### Which of the crystals of two elements has the band gap we want

Here there are 15 crystals of two elements, and the goal is the one whose band gap comes to 4.90 eV, within 0.20 eV. Each candidate is calculated separately with PBE+D4, using the unnamed code. Each candidate's mean atomic mass is already available, as listed here:

| candidate | structure | mean atomic mass (u) |
|---|---|---|
| RbCl | rock salt | 60.46 |
| SiSe2 | Ibam | 62.01 |
| ZnSe | rock salt | 72.18 |
| CsCl | CsCl type | 84.18 |
| Ge3N4 | P6_3/m | 39.13 |
| PtAl2 | fluorite | 83.01 |
| AgO | CsCl type | 61.93 |
| AlN | zinc blende | 20.49 |
| In3Se | Cu3Au type | 105.86 |
| CuCl2 | C2/m | 44.82 |
| NaCl | zinc blende | 29.22 |
| BN | P6_3/mmc | 12.41 |
| CaF2 | Pmc2_1 | 26.02 |
| GdO | zinc blende | 86.62 |
| KBr | rock salt | 59.50 |

We lean on earlier results for crystals of two elements here, which show that those with a higher mean atomic mass mostly have a smaller band gap.

The first candidate is GdO, with a band gap of 0.00 eV. The value is too low. The next choice is therefore NaCl, which has a lower mean atomic mass of 29.22 u, and its result is 4.95 eV. With that result, close to 4.90 eV, this crystal is the one the search was looking for.